Which of 14 crystals with the Heusler structure that contain cobalt reaches a minimum optical phonon frequency of 209.91 cm⁻¹, within 4.00 cm⁻¹? To answer this, the minimum optical phonon frequency is computed with MACE-MPA-0 in MACE for one candidate at a time. For each candidate, the mean nearest-neighbour distance is known from previous calculations. The values are as follows.

| candidate | mean nearest-neighbour distance (Å) |
|---|---|
| TiZn2Co | 2.5937 |
| CoAg2Sn | 2.8287 |
| TaCo2Sn | 2.6480 |
| MnCo2Ge | 2.4842 |
| MnCo2Si | 2.4274 |
| HfBe2Co | 2.4988 |
| MnBe2Co | 2.3020 |
| Al2CoNi | 2.4846 |
| Al2CoCu | 2.5077 |
| Co2RuSi | 2.4930 |
| MnInCo2 | 2.6079 |
| Co2NiGe | 2.4487 |
| Co2NiSn | 2.5580 |
| CdCo2Hg | 2.7281 |

Since, among crystals with the Heusler structure that contain cobalt, the minimum optical phonon frequency has mostly been lower where the mean nearest-neighbour distance is larger, the workflow takes this into account when choosing the next candidate.

Beginning with Al2CoCu, the workflow obtains a minimum optical phonon frequency of 135.63 cm⁻¹. With the last result too low, MnBe2Co is chosen next for its smaller mean nearest-neighbour distance of 2.3020 Å. Its calculation gives 207.29 cm⁻¹. This crystal is therefore the one the search was looking for, and the search ends after two runs.